### Searching among crystals of space group Imm2 for a given maximum zone-centre phonon frequency without LO shift

The task: find which of 13 crystals of space group Imm2 reaches a maximum zone-centre phonon frequency without LO shift of 503.40 cm⁻¹, within 20.00 cm⁻¹, calculating one candidate at a time with SevenNet-0 in SevenNet 0.13.0.

Earlier calculations supply the following values of mean nearest-neighbour distance:

| candidate | mean nearest-neighbour distance (Å) |
|---|---|
| BaCaTi2O6 | 2.0213 |
| YScAlN3 | 2.1608 |
| LaLuAl2O6 | 1.9878 |
| Sc2GaIn2N5 | 2.2406 |
| SiGe | 2.4068 |
| Nb2CrCN2 | 2.1215 |
| BaCaRu2O6 | 2.1113 |
| ZrNbCrN3 | 2.1340 |
| ScTaNb2Mn2 | 2.6298 |
| YScGaN3 | 2.2166 |
| CoNiCu2 | 2.4940 |
| YScInN3 | 2.3169 |
| HfTiNbN3 | 2.1828 |

Earlier results for crystals of space group Imm2 show that those with a larger mean nearest-neighbour distance mostly have lower values of maximum zone-centre phonon frequency without LO shift. This guides the choice.

For BaCaTi2O6, the first candidate, the maximum zone-centre phonon frequency without LO shift is 780.82 cm⁻¹. This is more than the target, which points toward a larger mean nearest-neighbour distance. SiGe, with 2.4068 Å, gives 387.32 cm⁻¹. Linear estimate from the last two results: a mean nearest-neighbour distance of about 2.2931 Å. Next is YScInN3, nearest at 2.3169 Å, giving 515.15 cm⁻¹. This is the crystal that was looked for, and the search ends.